**The biaxial strain in the (0001) plane at which La2ScIn9 (P-3m1) attains a specified density**

The aim is to find the biaxial strain in the (0001) plane at which La2ScIn9 (P-3m1) attains a density of 7.38 g/cm³ (tolerance 0.01 g/cm³). Calculations with PBEsol in VASP 6.6.1 are used to answer this. Calculations are available only at the following settings: 0, +1, +2 and +3 %.

The first run, at 0 %, gives 7.56 g/cm³. At this stage the result is too high. It is known that stretching a crystal usually lowers its density. The search therefore moves to +1 %, where the value is 7.47 g/cm³.

A linear estimate from the last two results places the target near +2.0 %. At +2 %, the closest setting available, the value is 7.38 g/cm³. The target is thereby reached within the tolerance, which ends the search after a total of three runs.